At which biaxial strain in the (100) plane does Hf2VWO8 (Cmmm) have a maximum atomic spin moment of 2.37 μB? We accept a deviation of 0.01 μB. The calculations use r2SCAN in VASP 6.6.1. The available settings are -1, 0, +1 and +2 %. No other values can be used.

We start at 0 %. The result is 2.29 μB.

Too low. With only one run, the direction is unknown. So we try +2 % next and get 2.37 μB.

This is within the tolerance, so the search ends.